Which pressure brings the Poisson's ratio of CdTe (zinc blende) to 0.383, within 0.003, can be answered with PBEsol calculations in VASP 6.6.1, and that is what was done here. We can run the calculation at 0, 1, 2, 3 and 4 GPa and at no other setting.

The first run, at 0 GPa, gives 0.348. The first run used the setting at the very end of the range, and its result was too low, so the search continued with the settings on the only side left, beginning with 1 GPa. It gave 0.366. Following a linear estimate based on the last two runs, the target lies near 1.9 GPa. The nearest available choice, 2 GPa, gives 0.382. That meets the target within the tolerance, so we can stop here.